The question addressed here is what pressure gives TiAl6Ni (C2/m) a lattice parameter c of 7.246 Å, within 0.004 Å. It is answered by a sequence of PBEsol calculations in VASP 6.6.1. Calculations are available only at the following settings: 0, 2.5, 5 and 10 GPa.

A first calculation at 0 GPa returns 7.280 Å. So far the result is too high. It is known that pressure usually shortens the lattice parameters. The search therefore moves to 5 GPa, which yields 7.248 Å. This value meets the target of 7.246 Å within the tolerance, which concludes the search.